This section searches 10 crystals that contain aluminium for a minimum direct gap of 1.48 eV within 0.07 eV, calculating one candidate at a time with TPSS in VASP. The geometries on which these values rest were obtained by relaxation with PBE.

The following table lists the candidates together with the mean atomic mass of each, already known.

| candidate | structure | mean atomic mass (u) |
|---|---|---|
| AlGa5N6 | Cm | 38.30 |
| Al2GaInSb4 | Pm | 90.69 |
| Al3Ga2SbAs4 | R3m | 64.18 |
| AlInCdO4 | R3m | 45.46 |
| Al2GaSb3 | Imm2 | 81.49 |
| ScAl3O6 | Cm | 22.19 |
| Al2Ga2InP5 | Imm2 | 46.31 |
| Al2Ga2InSb5 | Imm2 | 91.70 |
| Al2Ga2InAs5 | Imm2 | 68.28 |
| ScAlIn2N4 | P4mm | 44.70 |

The selection relies on a trend found earlier for crystals that contain aluminium: a higher mean atomic mass mostly accompanies a smaller minimum direct gap.

Starting with ScAl3O6, one obtains 4.48 eV. Too high a result calls for a higher mean atomic mass. The candidate Al2GaSb3, at 81.49 u, gives 0.91 eV. A linear estimate from the last two results puts the target near a mean atomic mass of 72.02 u. The closest remaining candidate is Al2Ga2InAs5, with 68.28 u, which yields 0.60 eV. The rule of thumb fails for Al2Ga2InAs5, whose result moved away from the target. Factors other than the mean atomic mass evidently contribute, and further candidates are examined. Since the value is too low, the search moves to a lower mean atomic mass and takes Al2Ga2InP5 (46.31 u), which yields 1.45 eV. With this result the search among the crystals is complete, after four runs.